This study identifies, by calculation, the strain along [111] under uniaxial stress required for the density of HfN (rock salt) to equal 13.867 g/cm³ within 0.010 g/cm³. All runs use r2SCAN as implemented in the unnamed code. The search is restricted to the discrete settings -1.2, 0, +1.2 and +2.4 %.

At 0 %, the first run returns 13.797 g/cm³.

The result to date is too low. It is established that stretching a crystal usually lowers its density, so the search continues with -1.2 %, for which a value of 13.864 g/cm³ is obtained.

The result agrees with 13.867 g/cm³ to within the tolerance, so the search ends here, after two runs in total.